At which pressure does the band gap of ScAl3O6 (P-3m1) reach 4.325 eV, within 0.005 eV? This question is answered by calculations with TPSS in VASP. The crystal structures had been relaxed with PBE before these calculations. Only the settings 0, 4, 8 and 12 GPa can be used in the calculations.

Starting at 0 GPa, the value comes out as 4.201 eV. An extreme setting was tried first. Its result falls short of the target, which leaves settings on one side only. Next: 8 GPa, with 4.312 eV.

Since the previous step did not go far enough, the search continues at 12 GPa, with the result 4.336 eV. Although the target of 4.325 eV lies between the results for 8 GPa and 12 GPa, which are adjacent among the available settings, neither is close enough. Setting 12 GPa comes closest, with 4.336 eV. Interpolating linearly, the target would be reached at about 10.2 GPa.